We seek the biaxial strain in the (001) plane at which the maximum zone-centre phonon frequency without LO shift of GeO2 (rutile) comes to 837 cm⁻¹, within 2 cm⁻¹. Each run is a calculation with PBEsol in VASP 6.6.1. Only the settings -1, -0.5, 0, +0.5 and +1 % can be computed.

We begin at −0.5 %. The result is 827 cm⁻¹. The result lies below the target. A single run cannot reveal the trend, so the next run is at 0 %. The value there is 817 cm⁻¹.

A straight line through the last two runs reaches the target at about −1.00 %. The nearest available setting is −1 %, and it gives 836 cm⁻¹. The tolerance is satisfied. The search therefore ends.